Which share of Si replaced by Ge brings Si3N4 (P6_3/m) to the wanted formation energy

Here is how I looked for the share of Si replaced by Ge that brings the formation energy of Si3N4 (P6_3/m) to −0.42 eV/atom, within 0.07 eV/atom. All runs used PBEsol in GPAW. For the setting itself, the options are limited to 0, 16.7, 50, 83.3 and 100 %.

The first run, at 50 %, gave −0.64 eV/atom.

Since the value was too low and a single run gives no direction, I tried 100 % next and got −0.14 eV/atom.

The last two runs, joined by a straight line, point to roughly 72 %. I used 83.3 %, the closest available, and it gave −0.30 eV/atom.

Neither of the adjacent settings 50 % and 83.3 % gets within the tolerance, although −0.42 eV/atom lies between what they give. The best of them is 83.3 %, with −0.30 eV/atom. By linear interpolation the target would be reached at about 72 %, which is not one of the available settings.